**Target minimum direct gap within crystals of space group R-3m**

Which of 9 crystals of space group R-3m has a minimum direct gap of 4.2 eV, within 0.1 eV? The minimum direct gap is calculated with HSE06 in the unnamed plane-wave code, one candidate at a time.

The candidates and their known mean atomic masses:

| candidate | mean atomic mass (u) |
|---|---|
| BaNiF6 | 38.8 |
| GaCuSe2 | 72.8 |
| GaCuO2 | 41.3 |
| AlGaAg2O4 | 47.1 |
| NbCuN2 | 46.1 |
| GaCuS2 | 49.3 |
| GaAgO2 | 52.4 |
| YCuO2 | 46.1 |
| Sn2Pb3Se5 | 125.4 |

Earlier results for crystals of space group R-3m show that those with a higher mean atomic mass mostly have a smaller minimum direct gap. This guides the choice here.

1. Calculated first, NbCuN2 has a minimum direct gap of 1.6 eV.
2. Too low, so next is BaNiF6, with its lower mean atomic mass (38.8 u). It comes out at 4.2 eV.

This crystal is the one looked for, found after two runs.